Matching a wanted band gap within crystals that contain scandium

I searched 12 crystals that contain scandium for a band gap of 2.436 eV, with a tolerance of 0.200 eV, calculating one candidate at a time with vdW-DF-cx in SIESTA. Earlier calculations give the mean nearest-neighbour distance of each candidate, listed in the table below.

| candidate | structure | mean nearest-neighbour distance (Å) |
|---|---|---|
| LaYScAlO6 | R3 | 2.029 |
| Ca2ScTaO6 | P4/mmm | 2.104 |
| ScSbO3 | R3m | 2.037 |
| ScNiSb | half-Heusler | 2.627 |
| ScPdSb | half-Heusler | 2.741 |
| Sc2Ge | P6_3/mmc | 2.814 |
| Y2ScAlN4 | Cmmm | 2.241 |
| Sc2I3Br3 | R3 | 2.729 |
| ScVCl6 | P-31m | 2.393 |
| LuScSi2O7 | C2 | 1.736 |
| CuScO2 | R-3m | 1.908 |
| ScAlIn2N4 | Cmmm | 2.202 |

Earlier results for crystals that contain scandium suggest that the band gap is mostly smaller when the mean nearest-neighbour distance is larger. That guided my choice.

The first candidate is Sc2I3Br3, and its band gap comes out as 1.867 eV. The value is too low, so ScNiSb is tried next for its smaller mean nearest-neighbour distance of 2.627 Å. It gives 0.317 eV. That result for ScNiSb goes against the trend, so the mean nearest-neighbour distance alone doesn't decide it. I continued from this point. To bring the value up, ScAlIn2N4 is chosen for its smaller mean nearest-neighbour distance (2.202 Å). Result: 0.898 eV. That is too low. The next candidate has a smaller mean nearest-neighbour distance. It is CuScO2, at 1.908 Å, and it gives 2.344 eV. This is the one, and the search ends here.